### Matching a target Debye temperature within crystals that contain germanium

The aim was to identify which of 12 crystals that contain germanium had a Debye temperature of 570.27 K within 10.00 K. Candidates were calculated one after the other with PBE in CP2K 2026.2.

The previously known mean atomic mass of the candidates is tabulated below.

```json
[
  {"candidate": "SiGe7Sn2 (R3m)", "mean atomic mass (u)": 77.39},
  {"candidate": "SiGe2Pb (R3m)", "mean atomic mass (u)": 95.14},
  {"candidate": "CsGeI2Cl (Pmmm)", "mean atomic mass (u)": 98.96},
  {"candidate": "ZnGeN2 (R-3m)", "mean atomic mass (u)": 41.51},
  {"candidate": "HfRu2Ge (P4/mmm)", "mean atomic mass (u)": 113.31},
  {"candidate": "SiGe5N8 (F-43m)", "mean atomic mass (u)": 35.95},
  {"candidate": "GeSnO4 (F-43m)", "mean atomic mass (u)": 42.56},
  {"candidate": "Ge4Te3S (Pm-3m)", "mean atomic mass (u)": 88.17},
  {"candidate": "HfNiGe (half-Heusler)", "mean atomic mass (u)": 103.27},
  {"candidate": "Hf2GeSn (R3m)", "mean atomic mass (u)": 137.08},
  {"candidate": "Cu3Ge (Cu3Au type)", "mean atomic mass (u)": 65.82},
  {"candidate": "Si7Ge (P-43m)", "mean atomic mass (u)": 33.65}
]
```

Candidates were chosen according to earlier findings for crystals that contain germanium, in which a higher mean atomic mass mostly accompanied a lower Debye temperature.

The calculation for GeSnO4, the first candidate, yielded 292.65 K. As the result was too low, Si7Ge followed, with a lower mean atomic mass of 33.65 u. It gave 575.04 K. The search among crystals ended here, as this candidate matched the target within the tolerance.